**Search among single layers for a target effective electron mass**

This entry searches 8 single layers for an effective electron mass of 0.10 mₑ within 0.01 mₑ. Each candidate is calculated in turn with WC in FLEUR. The geometries were relaxed with PBEsol prior to these calculations.

The following values of minimum direct gap come from earlier calculations on the candidates.

\begin{tabular}{lr}
\hline
candidate & minimum direct gap (eV) \\
\hline
HfSe2 & 1.4 \\
HfS2 & 2.0 \\
ScSbSe3 & 1.4 \\
GaInS2 & 2.1 \\
SrBiS2F & 0.8 \\
GaInSe2 & 1.6 \\
HfO2 & 5.1 \\
ScSbS3 & 1.6 \\
\hline
\end{tabular}

Earlier results for single layers show that those with a larger minimum direct gap mostly have a larger effective electron mass. This trend guides the choice of candidates, and it applies only to single layers. A first calculation for HfSe2 yields 0.30 mₑ. Too high: the search moves to a smaller minimum direct gap, choosing SrBiS2F (0.8 eV). The result is 0.10 mₑ. This crystal is the one sought, and the search ends after two runs.